Which of 12 crystals of four elements has a bulk modulus of 60.24 GPa, to within 2.00 GPa? The bulk modulus is calculated for one candidate after another with Stillinger-Weber in LAMMPS.

Listed here is volume per atom for the candidates, as found in earlier calculations.

| candidate | volume per atom (Å³) |
|---|---|
| Zn5Cd5Se8S2 (Cm) | 24.5 |
| Cd4Hg4Te7Se (P3m1) | 33.0 |
| ZnCd2HgS4 (Pm) | 23.6 |
| Cd2HgSeS2 (Cm) | 25.9 |
| ZnCd3SeS3 (P3m1) | 24.3 |
| Zn4HgTe2Se3 (R3m) | 25.8 |
| Cd2Hg2TeSe3 (Pm) | 29.3 |
| Zn6Te2SeS3 (Pmm2) | 23.3 |
| Zn2CdHgS4 (Cm) | 22.2 |
| CdHg2Te2Se (P3m1) | 31.9 |
| Cd4TeSe2S (Pmm2) | 28.4 |
| ZnCd4HgTe6 (Pm) | 32.9 |

For crystals of four elements, earlier results indicate that bulk modulus mostly falls where volume per atom is larger. The search uses this to pick candidates.

The first candidate is Zn2CdHgS4, with a bulk modulus of 82.69 GPa. Since the result is too high, Cd4TeSe2S is chosen next for its larger volume per atom of 28.4 Å³, and it gives 51.13 GPa. From the last two results, a straight line points to a volume per atom of about 26.6 Å³. Closest to that is Cd2HgSeS2, with 25.9 Å³, which gives 59.93 GPa. That matches 60.24 GPa closely enough, so the search stops after three runs.